Finding the thickness of a film with (110) faces at which GaAs (zinc blende) reaches a set minimum direct gap

For GaAs (zinc blende), find the thickness of a film with (110) faces at which the minimum direct gap comes to 0.97 eV within 0.02 eV. Each run is a calculation with PBE in VASP. At settings other than 6.1, 10.2, 14.3 and 18.4 Å, no runs are possible.

A first calculation at 10.2 Å yields 0.92 eV. Since the value is too low and a single run gives no direction, a second run follows at 6.1 Å, with 0.97 eV. Since this lies within the tolerance of the target value, no further runs are needed.